### Defect formation energy across point defects in crystals that contain arsenic: finding a crystal with a set value

We are given 10 point defects in crystals that contain arsenic and need one with a defect formation energy of 3.415 eV, to within 0.200 eV. Candidates are calculated one by one using PBE in GPAW.

Before starting, we collect the maximum shift of a host atom of each candidate from earlier calculations in a table.

\begin{tabular}{lrrr}
\hline
candidate & crystal structure & defect & max. shift of a host atom (Å) \\
\hline
MgCuAs & P4/nmm & As interstitial, cell of 25 atoms & 0.638 \\
B6As & R-3m & B-on-As antisite, cell of 28 atoms & 0.239 \\
AlInAsP & R3m & Al vacancy, cell of 27 atoms & 0.606 \\
Ga4SbAs3 & P-43m & As-on-Sb antisite, cell of 32 atoms & 0.121 \\
As & R-3m & H interstitial, cell of 33 atoms & 0.249 \\
CaIn2As2 & P6\_3/mmc & In-on-Ca antisite, cell of 30 atoms & 0.037 \\
GaInSbAs & R3m & Sb vacancy, cell of 27 atoms & 0.893 \\
Ga3AlAs4 & Pm-3m & As-on-Al antisite, cell of 32 atoms & 0.029 \\
GaB2As3 & Imm2 & As-on-Ga antisite, cell of 30 atoms & 0.183 \\
In6Sb2As3P & P3m1 & P-on-As antisite (site 3 of 3), cell of 36 atoms & 0.069 \\
\hline
\end{tabular}

Earlier results for point defects in crystals that contain arsenic show that those with a larger maximum shift of a host atom mostly have a higher defect formation energy. This guides the choice of the next candidate. A first calculation on the As-on-Al antisite in Ga3AlAs4 returns 0.753 eV. To bring the value up, the next candidate has a larger maximum shift of a host atom: the Al vacancy in AlInAsP (0.606 Å). It returns 3.924 eV. Too high, then. Next is the H interstitial in As, whose maximum shift of a host atom of 0.249 Å is smaller, and it yields 1.023 eV. Here the search ends without a result. By the rule that guided it and the outcome of the three runs, the wanted maximum shift of a host atom lies between 0.249 Å and 0.606 Å. Since none of the untried candidates falls in that interval, there is nothing left to compute. The closest value obtained was 3.924 eV, for the Al vacancy in AlInAsP.